The search covers 12 crystals of four elements. Density is calculated successively with PBE in VASP until a value within 0.2 g/cm³ of 4.2 g/cm³ is found. Mean atomic mass is already known for each candidate:

| candidate | structure | mean atomic mass (u) |
|---|---|---|
| Cu3Ag2PdSn2 | Pm | 93.8 |
| MgZn2CdS4 | P3m1 | 49.5 |
| BaCaCu2Se4 | P4/mmm | 77.5 |
| Hf2CoPt2Si4 | Imm2 | 102.0 |
| GaCu2BS4 | I-4 | 42.0 |
| Au5HgSbO6 | P-31c | 107.9 |
| Sr2ZrHfO6 | P2_1/c | 54.1 |
| Li2NbFe3O8 | R-3m | 28.7 |
| BaPbSO2 | P4/mmm | 81.7 |
| Ba2LaIrO6 | R-3 | 70.2 |
| In4TeSeO4 | C2/m | 73.0 |
| Sn4TeSeS2 | I-4m2 | 93.2 |

In earlier results for crystals of four elements, mean atomic mass and density mostly rise together: a higher mean atomic mass means a higher density. This informs which candidate is tried.

1. In4TeSeO4 is calculated first. Result: 6.1 g/cm³.
2. The result exceeds the target. The next choice, Sr2ZrHfO6, has a lower mean atomic mass of 54.1 u and gives 6.4 g/cm³.
3. For Sr2ZrHfO6, the deviation from the target increased despite the trend in mean atomic mass. The rule of thumb does not hold in every case. Since the value is above the target, Li2NbFe3O8 is chosen for its lower mean atomic mass (28.7 u). Result: 4.3 g/cm³.

Search complete: this crystal meets 4.2 g/cm³.